Which of 12 crystals that contain gallium has a band gap of 0.45 eV, within 0.10 eV? Candidates were calculated one after another with PBE in GPAW. Each structure had been relaxed with PBEsol before the present calculations. Already known for all candidates, the mean atomic mass is shown below.

```
candidate       structure  mean atomic mass (u)
Al3Ga3Sb5P             Cm                    77
GaSbAs2                Cm                    85
AlGa2In2P5             Cm                    55
Al2Ga2SbAs3          Fmm2                    67
Zn3Al2GaIn3O12         Cm                    41
Ga4In2As3P3            P1                    69
VGaS4                Cmcm                    41
GaIn3Sb2P2           Fmm2                    90
MnGa               P4/mmm                    62
AlGaIn2Sb2As2          Pc                    90
MgGa2O4               R3m                    33
Ga2O3                Ia-3                    37
```

In earlier results for crystals that contain gallium, those with a higher mean atomic mass were mostly found to have a smaller band gap, and the candidates were selected accordingly.

The first candidate, AlGaIn2Sb2As2, gives a band gap of 0.00 eV. Next, GaSbAs2 was chosen for its lower mean atomic mass of 85 u, since the previous value was too low. It yields 0.00 eV. The result falls short of the target. Moving to a lower mean atomic mass, we calculated Al3Ga3Sb5P (77 u) and obtained 0.39 eV. With this result within the tolerance, the crystal meets the target of 0.45 eV, and no further candidates were examined.